## Looking among crystals that contain gold for a set Drude plasma energy

Which of 9 crystals that contain gold has a Drude plasma energy of 8.123 eV, to within 0.200 eV? The Drude plasma energy is calculated with PBEsol in the unnamed code, one candidate at a time.

Each candidate has a known Fermi velocity from earlier calculations. They are as follows.

```
candidate     structure  mean Fermi velocity (×10⁵ m/s)
KAu2             P6/mmm                            10.0
HfAu2            I4/mmm                             3.0
Au3Pd              Pmm2                             8.8
Ag2AuSn           P-3m1                            11.2
InAuSn     half-Heusler                            10.7
InCu2Au          P4/mmm                            11.3
Au3Pt            I4/mmm                             8.7
AuPd2Sn            P3m1                             5.2
InAu2Pd          P4/mmm                             6.8
```

Earlier results suggest a rule for crystals that contain gold. Those with a higher Fermi velocity mostly show a higher Drude plasma energy, and the next candidate is picked accordingly.

First candidate: InCu2Au. It gives 8.444 eV. Above the target, so the search moves to a lower Fermi velocity. InAuSn, with 10.7 ×10⁵ m/s, gives 6.681 eV. A straight line through the two latest results meets the target at a Fermi velocity of about 11.2 ×10⁵ m/s. Ag2AuSn (11.2 ×10⁵ m/s) is the nearest still untried, and it gives 8.430 eV. The search ended without a match. The results so far and the rule guiding the search put the Fermi velocity of the wanted crystal between 10.7 ×10⁵ m/s and 11.2 ×10⁵ m/s. No untried candidate falls in that range. The closest result was that of Ag2AuSn, at 8.430 eV.